### Screening crystals of space group R-3 for a target mean nearest-neighbour distance

The aim is to find which of 15 crystals of space group R-3 has a mean nearest-neighbour distance of 3.0212 Å, within 0.0500 Å. The mean nearest-neighbour distance is calculated with PBEsol in VASP 6.6.1, one candidate at a time.

Each candidate's mean atomic mass, which is already available, is given in the table below.

```
candidate  mean atomic mass (u)
Hf3SiO8                   57.63
LiTa2AgO6                 57.27
MgHfO3                    50.16
FeCo3S8                   40.76
MgRuO3                    34.67
PdPt2Te6                 140.24
ScGaO3                    32.54
SnPb6Se7                 136.76
CoSnO3                    45.13
TiHgB2O6                  36.61
ZrSn3O8                   47.95
ZnCd3Se8                  86.20
CsSbF6                    46.08
MgSiO3                    20.08
MgMnC2O6                  19.93
```

The search is guided by a trend seen in earlier results for crystals of space group R-3, where a higher mean atomic mass mostly comes with a larger mean nearest-neighbour distance. Starting with ScGaO3, we obtain 1.9690 Å. As the result falls short of the target, we turn to a crystal with a higher mean atomic mass, namely SnPb6Se7 (136.76 u), which yields 3.0168 Å. This crystal meets the requirement, and the search is complete after two runs.